Which of the crystals of space group P3m1 has the wanted minimum direct gap

Which of 12 crystals of space group P3m1 has a minimum direct gap of 2.045 eV, within 0.060 eV? The minimum direct gap is calculated with HSE06 in VASP 6.6.1, one candidate at a time. All geometries come from an earlier relaxation with r2SCAN. Each candidate's mean atomic mass, known beforehand, is given below.

```json
[
  {"candidate": "ZnS", "mean atomic mass (u)": 49},
  {"candidate": "AlGaInP3", "mean atomic mass (u)": 51},
  {"candidate": "Al3BiSbAs", "mean atomic mass (u)": 81},
  {"candidate": "Si5Sn", "mean atomic mass (u)": 43},
  {"candidate": "GaAlAs2", "mean atomic mass (u)": 62},
  {"candidate": "Zn3TeS2", "mean atomic mass (u)": 65},
  {"candidate": "AlGaBP3", "mean atomic mass (u)": 33},
  {"candidate": "Zn2TeSe", "mean atomic mass (u)": 84},
  {"candidate": "Ga3AsP2", "mean atomic mass (u)": 58},
  {"candidate": "Cd4Te2SeS", "mean atomic mass (u)": 102},
  {"candidate": "Al5GaAs3P3", "mean atomic mass (u)": 44},
  {"candidate": "ZnCd2Se3", "mean atomic mass (u)": 88}
]
```

Earlier results for crystals of space group P3m1 suggest that a higher mean atomic mass usually comes with a smaller minimum direct gap. The search uses this. The first candidate is ZnS, with a minimum direct gap of 3.396 eV. That is too high, so the next candidate has a higher mean atomic mass: ZnCd2Se3, at 88 u. It gives 1.623 eV. A linear estimate from the last two results gives a mean atomic mass of about 79 u. The closest remaining candidate is Al3BiSbAs, with 81 u. It gives 0.522 eV. The result of Al3BiSbAs is further from the target, not closer. So more than the mean atomic mass is at work. The search goes on. Since the value is too low, AlGaInP3 is tried next for its lower mean atomic mass of 51 u. It gives 2.010 eV. This is the crystal that was looked for, so the search ends.